I searched 8 crystals that contain gallium for a minimum direct gap of 2.152 eV, with a tolerance of 0.040 eV, calculating one candidate at a time with LDA in CP2K 2026.2. All geometries had been relaxed with PBEsol before I ran these calculations.

These are the candidates and their mean atomic mass, which I already had.

| candidate | structure | mean atomic mass (u) |
|---|---|---|
| AlGaCu2O4 | P-3m1 | 36 |
| Sc2GaIn3N6 | Cm | 49 |
| Al3Ga3In2N8 | Pm | 39 |
| AlGa2SbAs2 | Pmn2_1 | 73 |
| Al2GaP3 | C222 | 36 |
| Al2Ga2B3As7 | I-4m2 | 54 |
| ScGaInN3 | P3m1 | 45 |
| Ga4CdSnO8 | F-43m | 46 |

For crystals that contain gallium, earlier results show that those with a higher mean atomic mass mostly have a smaller minimum direct gap, so I used that to guide the choice. I began with Al3Ga3In2N8. Its minimum direct gap comes out at 1.171 eV. The value is too low, so AlGaCu2O4 is tried next for its lower mean atomic mass of 36 u. It gives 2.156 eV. So this is the crystal I was looking for.